The mean nearest-neighbour distance of ZrTa2C3 (P2_1/m) should come to 2.2417 Å, within 0.0004 Å. Calculations in the unnamed code with r2SCAN show at which strain along [001] under uniaxial stress this happens. Runs are possible only at -1, -0.5, 0, +0.5 and +1 %.

Starting at 0 %, the calculation returns 2.2442 Å. Because stretching a crystal usually moves its atoms apart, a value that is too high calls for a step toward −1 %. That run yields 2.2398 Å.

A linear estimate places the target at about −0.57 %. Since −0.5 % is the nearest available setting, the next run uses it and gives 2.2420 Å. This meets the target of 2.2417 Å within the tolerance, and the search stops.